Setting the lattice parameter a of HfSi2GeO8 (Imm2) by pressure

This search finds the pressure that gives HfSi2GeO8 (Imm2) a lattice parameter a of 6.1215 Å, within 0.0080 Å. Each run is a PBEsol calculation in GPAW 26.7.0. Calculations are available only at 0, 5, 10 and 20 GPa.

A first calculation at 0 GPa returns 6.1668 Å. It is known that pressure usually shortens the lattice parameters. The value so far is too high, so the search continues with 10 GPa, which yields 6.0756 Å. By a linear estimate the target lies at about 5.0 GPa. The run at 5 GPa, the nearest setting, gives 6.1185 Å. The value falls within the tolerance, and no further runs are needed.

For reference, the full set of runs follows in chronological order.

| pressure (GPa) | a (Å) |
|---|---|
| 0 | 6.1668 |
| 10 | 6.0756 |
| 5 | 6.1185 |